Our aim is to find the pressure at which BN (zinc blende) has a density of 3.53 g/cm³, within 0.02 g/cm³. To this end we carry out a series of PBE calculations in the unnamed plane-wave code. We should keep in mind that runs are possible only at -1, 0, 0.7, 7.5, 18 and 60 GPa.

Our first run is made at 0 GPa and returns 3.46 g/cm³. So far the result is too low. Physics tells us that pressure raises the density, and following that hint we move to 18 GPa, where the value comes out at 3.62 g/cm³. A straight line through the last two runs reaches the target at about 7.87 GPa. The nearest available setting is 7.5 GPa, which gives 3.53 g/cm³. The target is met at 7.5 GPa with 3.53 g/cm³, and the search has taken three runs.